This search covers 12 crystals that contain gold. It seeks a mean nearest-neighbour distance of 2.6329 Å (tolerance 0.0100 Å) and calculates it with MACE-MPA-0 in MACE 0.3.16 for one candidate at a time. The candidates and their known mean atomic masses:

| candidate | structure | mean atomic mass (u) |
|---|---|---|
| Al5Ga3Au4 | P-42m | 94.3 |
| AuPt | P4/mmm | 196.0 |
| NdAlAu | P6_3/mmc | 122.7 |
| GdAuSn | half-Heusler | 157.6 |
| AgAuPb4 | I422 | 188.9 |
| MnNiAuGe | F-43m | 95.8 |
| AuPdBi4Sb4 | C222 | 162.6 |
| InAu | P3m1 | 155.9 |
| NdAu2Si2 | I4/mmm | 118.9 |
| Au2SeO2 | I4/mmm | 101.0 |
| Al4CuAu | Cccm | 61.4 |
| AuPt | Cmme | 196.0 |

Guide for crystals that contain gold, from earlier results: a higher mean atomic mass mostly comes with a larger mean nearest-neighbour distance.

The first candidate is AuPt (P4/mmm). Its mean nearest-neighbour distance comes out at 2.8589 Å.

That is too high, so a crystal with a lower mean atomic mass is next: InAu, at 155.9 u. It gives 2.8079 Å.

The result exceeds the target, so the search moves to a lower mean atomic mass: NdAu2Si2 (118.9 u) yields 2.6300 Å.

This is the crystal the search was for, and no further candidate is checked.